MgZnCd4S6 (P3m1): finding the biaxial strain in the (10-10) plane that gives the wanted in-plane stress

The task: find the biaxial strain in the (10-10) plane at which MgZnCd4S6 (P3m1) has an in-plane stress of -2.057 GPa, within 0.200 GPa. We use r2SCAN in VASP for each run. The calculations can be done at -2.4, -1.2, +1.2 and +2.4 %. No other settings are available.

First run: at +1.2 %, we get 1.069 GPa. With the value too high, we look to what we know: more stretching needs more tensile stress. This points to -2.4 %, which gives -2.103 GPa. This is close enough to the target of -2.057 GPa, and we stop after two runs. An interpolation between the runs puts exactly -2.057 GPa at roughly -2.35 %.